Selection among crystals of two elements by transverse speed of sound

The task is to find, among 15 crystals of two elements, one with a transverse speed of sound within 0.100 km/s of 1.963 km/s. Each candidate requires a separate PET-OMat-S calculation in UPET.

The table lists the volume per atom of each candidate as obtained in earlier calculations.

| candidate | structure | volume per atom (Å³) |
|---|---|---|
| CoCu4 | R-3m | 11.593 |
| Ta7W | P2/m | 17.951 |
| LaSi6 | Cmcm | 18.744 |
| LuPt5 | P6/mmm | 18.164 |
| HfO2 | P2_1/c | 11.672 |
| YN | rock salt | 14.742 |
| Ni3Pd | P-6m2 | 12.130 |
| InBi | NiAs type | 32.026 |
| TaRe2 | CdI2 type | 16.009 |
| GdZn | CsCl type | 23.529 |
| Ta3W | P4/mmm | 17.629 |
| CoPt7 | Fm-3m | 15.167 |
| VC | rock salt | 9.006 |
| CuPd3 | Cu3Au type | 14.505 |
| TiAl3 | Cu3Au type | 15.750 |

The choice is guided by earlier results for crystals of two elements, in which a larger volume per atom was mostly accompanied by a lower transverse speed of sound. Starting with VC, the calculated transverse speed of sound is 6.088 km/s. The result exceeds the target. The next candidate has a larger volume per atom: GdZn (23.529 Å³), giving 1.955 km/s. This is the crystal sought. The search is complete after two runs.